Runs with LDA in VASP determine the biaxial strain in the (0001) plane at which Y2Sc5N7 (R-3m) has a mean nearest-neighbour distance of 2.272 Å, within 0.002 Å. Only the settings 0, +1, +2 and +3 % are available for this search.

At 0 %, the first calculation gives 2.261 Å.

The current value is too low. It is known that stretching a crystal usually moves its atoms apart. This points the search to +2 %, and the run there gives 2.285 Å.

The last two runs, joined by a straight line, point to about +0.9 %. The search takes +1 %, the nearest available, and obtains 2.273 Å.

This meets the target: +1 % gives 2.273 Å, after three runs.